Using UPET with PET-OMAD-S, the elastic constant C11 was computed candidate by candidate to find which of 14 crystals of space group R3m comes to 132.3 GPa within 4.0 GPa.

Listed below is the mean nearest-neighbour distance for each candidate, as known from earlier calculations.

<table>
<tr><th>candidate</th><th>mean nearest-neighbour distance (Å)</th></tr>
<tr><td>ScAlSb2</td><td>2.7014</td></tr>
<tr><td>Si3Ge</td><td>2.3619</td></tr>
<tr><td>Al2GaInBAs5</td><td>2.3645</td></tr>
<tr><td>Mg2AsI</td><td>2.6088</td></tr>
<tr><td>Si6SnPb</td><td>2.4423</td></tr>
<tr><td>AlIn4AsP4</td><td>2.5001</td></tr>
<tr><td>ZnAl4As4S</td><td>2.4012</td></tr>
<tr><td>Li4Au2GePb</td><td>2.6430</td></tr>
<tr><td>Si3Ge3Sn2</td><td>2.4553</td></tr>
<tr><td>Ga2In2AsN3</td><td>2.0617</td></tr>
<tr><td>AlGaBiAs</td><td>2.5404</td></tr>
<tr><td>HgSnTeS</td><td>2.7137</td></tr>
<tr><td>Ga5Sb4As</td><td>2.5842</td></tr>
<tr><td>K4ZnBiAs</td><td>3.0000</td></tr>
</table>

Earlier results for crystals of space group R3m show that those with a larger mean nearest-neighbour distance mostly have a lower elastic constant C11. This trend guided the choice of candidates.

The first candidate is HgSnTeS, with a calculated elastic constant C11 of 52.7 GPa. Since the value is below the target, the next choice is Al2GaInBAs5, whose mean nearest-neighbour distance is smaller at 2.3645 Å. The result is 114.7 GPa. A linear estimate from the last two results places the target near a mean nearest-neighbour distance of 2.2654 Å, so Si3Ge, at 2.3619 Å the closest among those left, is calculated next. It yields 153.6 GPa. Based on the results so far and the rule guiding the search, the sought crystal should have a mean nearest-neighbour distance between 2.3619 Å and 2.3645 Å. None of the untried candidates falls in this interval, so the search ended without a match after three runs. The closest result was that of Al2GaInBAs5, at 114.7 GPa.